## Matching a target shear modulus within a set of crystals that contain cadmium

Among 9 crystals that contain cadmium, we look for one with a shear modulus of 57.1 GPa, within 2.0 GPa, calculating the shear modulus with r2SCAN in the unnamed code for one candidate at a time.

The volume per atom of each candidate is known from earlier calculations and is listed below.

| candidate | volume per atom (Å³) |
|---|---|
| ZnCd3O4 (Pm-3m) | 12.3 |
| ZnCdCu2O4 (P4/mmm) | 10.5 |
| Al2GaCd3Bi3Te3 (Cm) | 33.6 |
| Li2CdSiS4 (I-4) | 20.8 |
| HgCdSe2 (Cm) | 29.2 |
| CdAg2PbTeS3 (Cm) | 27.4 |
| Mn2CdReGe2 (Cccm) | 17.8 |
| Cd4S3O (Pm-3m) | 18.6 |
| CdSnO3 (R3c) | 12.4 |

Earlier work on crystals that contain cadmium shows that their volume per atom and shear modulus mostly move in opposite directions: a larger volume per atom tends to mean a lower shear modulus. This informs our choice.

1. For HgCdSe2, the first candidate, we obtain 14.1 GPa.
2. Being below the target, this calls for a candidate with a smaller volume per atom. ZnCd3O4, at 12.3 Å³, gives 56.4 GPa.

This is close enough to 57.1 GPa to satisfy the tolerance, and we take this crystal as the result.